Among 10 crystals that contain silver, one with a refractive index of 1.874 is sought. The tolerance is 0.020. Calculations use r2SCAN in the unnamed plane-wave code and cover one candidate per run. The calculations used structures relaxed earlier with PBEsol. Input data: the band gap of each candidate, from earlier calculations.

```
candidate       structure  band gap (eV)
LiAgCl2              Pmmn            2.8
Na4AgBr2Cl3          Immm            3.4
AgCl            rock salt            1.5
Na2Li2AgBr2Cl3       Imm2            3.6
NaAgCl2              Pmmn            2.8
NaAgCl2            P4/mmm            1.9
AgGaS2              I-42d            1.5
NaLiAg2Cl4           Pmm2            2.6
NaAgCl2              Pmmm            2.5
Li4AgBr2Cl3          Immm            3.6
```

Guide for the search: earlier results for crystals that contain silver. In these, the refractive index is mostly lower where the band gap is larger.

The first candidate is NaAgCl2 (Pmmn). Its refractive index comes out as 1.825. Too low. The next pick is NaLiAg2Cl4, whose band gap is smaller, at 2.6 eV. It gives 1.864. The tolerance is met. This crystal is the result of the search.